### Adjusting the strain along [001] under uniaxial stress to reach a target volume per atom in Ti2Al9W (P4/mmm)

The task is to find the strain along [001] under uniaxial stress at which Ti2Al9W (P4/mmm) has a volume per atom of 15.164 Å³, within 0.006 Å³. For this, calculations are made with PBEsol in VASP. For this question, the settings at which runs can be carried out are -2.4, -1.6, -0.8 and 0 %, and no others.

A value of 15.243 Å³ is found in the first run, which is made at -0.8 %. The result obtained so far is too high. This can be corrected by using the fact that stretching a crystal usually gives it more volume. On that basis -2.4 % is chosen, giving 15.162 Å³. The result is close enough to the target, 15.164 Å³, and no further runs are needed. In total, two runs were made.